Which biaxial strain in the (010) plane gives ZrHfN2O (Cm) a mean nearest-neighbour distance of 2.139 Å, within 0.002 Å? To find out, we calculate the mean nearest-neighbour distance with PBEsol in VASP 6.6.1 at several settings. Only the settings 0, +1.5, +3 and +4.5 % are open to calculation, and no values in between can be tried.

At 0 %, the starting point, the result is 2.118 Å. So far the value is too low. Physics gives a clear hint here: stretching a crystal usually moves its atoms apart. Following that hint, we move to +3 % and obtain 2.143 Å. Since 0 % and +3 % bracket the target, the next run is at +1.5 %, between the two. The result is 2.132 Å. No available setting meets the tolerance. The neighbours +1.5 % and +3 % bracket 2.139 Å, yet both miss it by too much. The best we can offer is +3 %, which gives 2.143 Å. Interpolating linearly between them puts the target at roughly +2.5 %.

Here are all the runs from this section, arranged in the order in which they were performed.

```
strain (%)  mean nearest-neighbour distance (Å)
0                                         2.118
3                                         2.143
1.5                                       2.132
```